This entry searches for the share of Ga replaced by In at which the longitudinal speed of sound of AlGa3Sb4 (Cm) is 4.071 km/s, allowing 0.020 km/s. PBE calculations in the unnamed plane-wave code supply the values. Runs are possible only at the following settings: 0, 33.3, 66.7 and 100 %.

I start at 66.7 %, which gives 3.759 km/s. This is below the target. To see how the value responds, I run at 0 % as well and get 4.077 km/s. That is close enough to the target of 4.071 km/s, and the search stops after two runs. Between the runs, an interpolation puts the exact value of 4.071 km/s at about 1.3 %.